This search covers 15 crystals that contain zinc. The target is a minimum direct gap of 4.68 eV, within 0.20 eV. We run PBEsol in GPAW 26.7.0 with local orbitals for one candidate at a time. Below is the mean atomic mass of each candidate. These values are already known.

| candidate | mean atomic mass (u) |
|---|---|
| Zn2Cd3S5 (Cm) | 62.83 |
| MgZn2SeS2 (Imm2) | 49.69 |
| Zn2CdSeS2 (Imm2) | 64.38 |
| Zn3SeS2 (P3m1) | 56.54 |
| ZnCd2SeS2 (Imm2) | 72.22 |
| CaZnC2O6 (R-3) | 22.55 |
| Li6ZnCl8 (Fm-3m) | 26.04 |
| TiZn2SiO6 (R3) | 30.27 |
| ZnGeN2 (P2_1/c) | 41.51 |
| MgZn2Se3 (I-4m2) | 65.33 |
| CaZnHgTe3 (P3m1) | 114.81 |
| Zn2CdSe3 (I-4m2) | 80.01 |
| ZnSiSbAs (I2_12_12_1) | 72.54 |
| ZnCd2Se3 (I-4m2) | 87.85 |
| ZnSiSbP (I2_12_12_1) | 61.55 |

We use a trend from earlier results. In crystals that contain zinc, a higher mean atomic mass usually comes with a smaller minimum direct gap.

Candidate 1 is MgZn2SeS2. We get a minimum direct gap of 1.98 eV. The result is too low. Next comes a crystal with a lower mean atomic mass. We take CaZnC2O6 (22.55 u) and get 4.93 eV. From the last two points, a straight line suggests a mean atomic mass near 24.85 u. We take Li6ZnCl8, which has 26.04 u. The result is 4.64 eV. The search ends here, after three runs. This is the crystal we looked for.